The task is to find, among 14 crystals of space group Pmm2 that contain oxygen, one with an effective electron mass of 0.84 mₑ within 0.02 mₑ. The effective electron mass is calculated with PBE in Quantum ESPRESSO, candidate by candidate.

The table lists the band gap of each candidate as obtained in earlier calculations.

| candidate | band gap (eV) |
|---|---|
| BaSrZrSnO6 | 3.147 |
| ZrTiGe2O6 | 1.716 |
| NaAgGeO3 | 0.459 |
| Ba2SrZr3O9 | 3.200 |
| LaNbPb2O6 | 1.995 |
| CsRbNa4B2O6 | 3.048 |
| Zr3HfO8 | 4.145 |
| BaZr2PbO6 | 3.359 |
| BaSrZrTiO6 | 2.461 |
| Ba2SrTi3O9 | 1.855 |
| BaZr2SnO6 | 2.933 |
| CsYSO | 1.492 |
| CsInSO | 0.299 |
| KHf2BiO6 | 3.204 |

For crystals of space group Pmm2 that contain oxygen, earlier results link a larger band gap mostly to a larger effective electron mass. The next candidate is chosen accordingly.

1. LaNbPb2O6 comes first and gives 0.42 mₑ.
2. The result is below the target, so the next candidate has a larger band gap. Zr3HfO8, at 4.145 eV, gives 0.85 mₑ.

This is the crystal that was looked for, and the search ends.